**Searching among crystals that contain zirconium for a crystal with a chosen band gap**

Among 11 crystals that contain zirconium, one with a band gap of 0.445 eV within 0.100 eV is sought. The calculations use r2SCAN in VASP 6.6.1, one candidate at a time. Before these calculations, all structures were relaxed with PBE+D3(BJ). The table gives the known mean atomic mass of every candidate.

```
candidate          mean atomic mass (u)
ZrMoPI (Pmm2)                     86.26
ZrGeTe4 (Cmc2_1)                 112.38
ZrPbS2F2 (P4mm)                   66.76
ZrSnTe (P4/nmm)                  112.51
ZrTiSeS5 (Pm)                     47.30
ZrHfCl8 (P-1)                     55.33
ZrHf2Se6 (P-3m1)                 102.45
ZrGePb2O6 (Pmm2)                  67.42
ZrW3Se8 (Pmm2)                   106.21
Zr2Se3S (P-3m1)                   75.24
Zr2Hf2Te3Se5 (Pm)                109.76
```

Guiding the choice is a rule from earlier results for crystals that contain zirconium: as mean atomic mass rises, band gap mostly falls.

A first calculation on ZrHfCl8 yields 4.002 eV. Since the result is too high, ZrSnTe is chosen next for its higher mean atomic mass of 112.51 u, and it gives 0.000 eV. Next, ZrW3Se8 is chosen, since its mean atomic mass of 106.21 u lies nearest to the 106.15 u given by a straight line through the last two results. It gives 0.000 eV. Since the result is too low, ZrHf2Se6 is chosen next for its lower mean atomic mass of 102.45 u, and it gives 0.447 eV. That matches 0.445 eV closely enough, so the search stops after four runs.